We want to find the pressure at which BaTiO3 (cubic perovskite) has a lattice parameter a of 3.9935 Å, to within 0.0020 Å. The calculations use PET-MAD-S 1.6 in UPET. Only the settings 0, 2, 4 and 6 GPa can actually be computed here.

A first run at 4 GPa comes out at 3.9636 Å. So far the result is too low. We know that pressure usually shortens the lattice parameters. That points us to 2 GPa, and this run gives 3.9782 Å. From a linear estimate, the target should lie near -0.1 GPa. The closest setting available is 0 GPa, giving 3.9936 Å. That meets the target, so we stop after three runs.

The following table gathers the runs discussed above and keeps the order in which they were run.

```json
[
  {"pressure (GPa)": 4, "a (Å)": 3.9636},
  {"pressure (GPa)": 2, "a (Å)": 3.9782},
  {"pressure (GPa)": 0, "a (Å)": 3.9936}
]
```